**A crystal with the chosen band gap among crystals that contain zinc**

This entry searches 9 crystals that contain zinc for one with a band gap of 1.41 eV, allowing 0.08 eV. I calculate candidates in turn with HSEsol, using VASP. Structural relaxation was done beforehand with r2SCAN. Here is the mean atomic mass of each candidate, known beforehand.

```
candidate	mean atomic mass (u)
CaZnBiF (P4/nmm)	83.36
ZnHgTeSe (R3m)	118.14
ZnGeAs2 (Aem2)	71.96
Mg3ZnTeSe3 (Imma)	62.85
ZnCd3O4 (Pm-3m)	58.33
ZnIn2SnSb4 (Pmm2)	112.60
ZnSnP2 (I-42d)	61.51
ZnO (wurtzite)	40.69
MgZnO2 (I4_1/amd)	30.42
```

For crystals that contain zinc, those whose mean atomic mass is higher have mostly had a band gap that is smaller, according to earlier results. That guides which candidate comes next.

ZnGeAs2 is calculated first and gives 0.30 eV.

The result is below the target. I turn to a crystal with a lower mean atomic mass, ZnO (40.69 u), which gives 2.37 eV.

A straight line through the last two results puts the target at a mean atomic mass of about 55.19 u. Of those left, ZnCd3O4 comes nearest (58.33 u). It gives 0.76 eV.

Summary after three runs: the search found no crystal. With 1.41 eV as the target, the search rule and the results in hand place the wanted mean atomic mass between 40.69 u and 58.33 u, and no remaining candidate has a value there. The closest result was 0.76 eV, for ZnCd3O4.